This section describes how I searched for the pressure at which the lattice parameter a of RuSi (P2_13) equals 4.687 Å within 0.002 Å, with calculations at the PET-OMat-S level in UPET. Only 0, 1.5, 3, 4.5 and 6 GPa can be used as settings.

I started at 0 GPa, which gives 4.734 Å. At this point the result was too high. It is known that pressure usually shortens the lattice parameters, so the next run used 1.5 GPa and gave 4.722 Å. A straight line through the last two runs reaches the target at about 5.9 GPa. The nearest available setting is 6 GPa, which gives 4.688 Å. That is close enough to the target of 4.687 Å, and no further runs were needed.